This part of the data set records a search for the strain along [110] under uniaxial stress that brings the volume per atom of NaF (rock salt) to 11.83 Å³, to within 0.01 Å³, using calculations with r2SCAN+D4 in VASP 6.6.1. The settings available for runs are -3, -2, -1 and 0 %, and each run uses exactly one of them.

The initial run is made at 0 % and gives 11.89 Å³. The result up to here was too high. Given that stretching a crystal usually gives it more volume, the appropriate next setting was -2 %, and it gave 11.77 Å³. A straight line through the last two runs reaches the target at about -1.0 %. The nearest available setting is -1 %, and the run there gives 11.83 Å³. This is within the tolerance of the target, so the search ended here after three runs.